### Adjusting biaxial strain in the (111) plane to obtain a given density for YPtBi (half-Heusler)

Calculations with PET-OMat-S, run in UPET 0.3.1, are used to locate the biaxial strain in the (111) plane at which the density of YPtBi (half-Heusler) comes to 11.059 g/cm³, with a tolerance of 0.030 g/cm³. Calculations are available at -4.5, -3, -1.5 and 0 % and at no other settings.

At 0 %, the starting point, the result is 10.662 g/cm³. The value so far is too low. Since stretching a crystal usually lowers its density, the next setting is -3 %, which gives 11.046 g/cm³. The target of 11.059 g/cm³ is thereby met within the tolerance, after two runs in all.